This entry records a search among 13 crystals of space group P-6m2 for a density of 4.8 g/cm³, within 0.3 g/cm³. I run PBEsol in GPAW 26.7.0 for one candidate at a time.

For each candidate the table gives the known mean atomic mass.

```
candidate,mean atomic mass (u)
Ti6VSiC4,35
Cr4AlGaC2,41
ZrCrN2,43
Y2TlAs3,101
ZrTaN2,75
Zr4AlPb,100
CsLaTi2S6,56
NiPd2IrGe2,102
Ca4As2Se,56
CsMg2TlCl6,60
SrAlGe,62
Co2SeS,57
HfPd4Ge,113
```

Earlier results for crystals of space group P-6m2 show that those with a higher mean atomic mass mostly have a higher density. I use this to guide the choice.

I start with ZrCrN2, which gives 7.2 g/cm³.

That is too high, so I take a crystal with a lower mean atomic mass: Ti6VSiC4, with 35 u. It gives 4.8 g/cm³.

The result is close enough to 4.8 g/cm³, which makes this the crystal I was after.